For Ba2HfTiO6 (Pmm2), we look for the biaxial strain in the (001) plane that gives a minimum direct gap of 2.64 eV within 0.01 eV, using PBEsol calculations in VASP 6.6.1. We restrict the calculations to the settings -1, -0.5, 0, +0.5 and +1 %, since the setup admits no others.

Starting at +1 %, we find 2.60 eV.

With the first setting at the edge of the range and its value too low, the search has only one direction to go. It proceeds to +0.5 %, which gives 2.64 eV. The result meets the target of 2.64 eV within the tolerance, so the search stops here.